To find the biaxial strain in the (100) plane that brings the mean nearest-neighbour distance of HfWO5 (Pm) to 1.883 Å within 0.002 Å, a series of PBEsol calculations was run in VASP. Calculations are, however, available only at -3, -1.5, 0, +1.5 and +3 %, so the answer must be drawn from these settings alone.

We begin at -3 %, which gives 1.878 Å. Because stretching a crystal usually moves its atoms apart, a value that is too low indicates which side of the range to explore. The next run, at -1.5 %, yields 1.886 Å. Although the target of 1.883 Å is bracketed by the results for -3 % and -1.5 %, two neighbouring settings, it is not matched within the tolerance by either. The best available is -1.5 %, at 1.886 Å. A linear estimate places the target at about -2.1 %.